Screening crystals that contain selenium for a target Fermi velocity

The aim here is to find which of 9 crystals that contain selenium has a Fermi velocity of 3.8 ×10⁵ m/s within 0.2 ×10⁵ m/s, calculating the Fermi velocity with PBE in GPAW for one candidate at a time.

The table below lists the mean nearest-neighbour distance of each candidate, as known from earlier calculations.

```
candidate	structure	mean nearest-neighbour distance (Å)
TiMoSe2	P-3m1	2.5878
GaAuSe2	P3m1	2.5194
Mn2TeSe	P4/mmm	2.7841
GaTlSeS	P4/mmm	2.8075
Cu2TeSe	P-6m2	2.6432
TaCdSe2	P-6m2	2.7057
AgSe	zinc blende	2.5813
GaAuSeS	R3m	2.6423
AlPbAsSe	P4/mmm	2.8748
```

Earlier results for crystals that contain selenium show that those with a larger mean nearest-neighbour distance mostly have a higher Fermi velocity, and this guided the choice of candidates.

1. AlPbAsSe is taken first, and its Fermi velocity comes to 9.9 ×10⁵ m/s.
2. The value is too high, which points to a crystal with a smaller mean nearest-neighbour distance, and AgSe, whose mean nearest-neighbour distance is 2.5813 Å, yields 4.8 ×10⁵ m/s.
3. A linear estimate based on the last two results suggests a mean nearest-neighbour distance of about 2.5238 Å. The nearest remaining candidate is GaAuSe2, at 2.5194 Å, with a result of 3.4 ×10⁵ m/s.

No untried candidate lies in the range where the search now points. The results so far, read together with the guiding rule, indicate a mean nearest-neighbour distance between 2.5194 Å and 2.5813 Å for the wanted crystal, and every candidate not yet computed lies outside it. The search therefore concludes here, with GaAuSe2 at 3.4 ×10⁵ m/s as the closest result.